The target is a volume per atom of 11.36 Å³, within 0.50 Å³, and the candidates are 9 crystals of three elements. Calculations with PET-OMat-S in UPET are run for one candidate after another.

The mean atomic mass of each candidate is already known and is listed below.

```
candidate,mean atomic mass (u)
ZrSi2O6 (C222),27.0
Li6MnO4 (P6_3mc),14.6
Zr2HfSe6 (Immm),92.8
RuPbP2 (R3m),92.6
CuPdGe4 (R-3m),76.7
Ni2PdPt2 (Cm),122.8
Co3Ni3Pd4 (Cm),77.9
HfPtSi (half-Heusler),133.9
Ni2HgPb (P-6m2),131.3
```

Previous results for crystals of three elements point to a common trend, in which candidates with a higher mean atomic mass mostly have a larger volume per atom. This trend is used to pick the next candidate.

For the first candidate, RuPbP2, the calculation gives 23.19 Å³. The result is above the target. The search therefore moves to a crystal with a lower mean atomic mass, Li6MnO4 (14.6 u), which gives 9.74 Å³. By a straight line through the two latest results, the target lies near a mean atomic mass of 24.0 u. So next is ZrSi2O6, at 27.0 u: 17.43 Å³. At this point the workflow stops. The rule used to choose candidates, together with the results gathered, places the wanted mean atomic mass between 14.6 u and 27.0 u. None of the candidates not yet computed has a value in that interval, so no further run is started. The nearest result was that of Li6MnO4, 9.74 Å³.